For Si14GePb (P-42m), which strain along [001] under uniaxial stress gives a mean nearest-neighbour distance of 2.386 Å within 0.001 Å? Calculations with PET-MAD-S 1.6 in UPET 0.3.1 decide. Only the settings -0.8, 0, +0.8 and +1.6 % are available for calculation.

Run 1 (+1.6 %): 2.393 Å. Result so far: too high. Known relation: stretching a crystal usually moves its atoms apart. Next setting accordingly: 0 %. Value: 2.386 Å. That meets the target of 2.386 Å within the tolerance, so no further run is needed.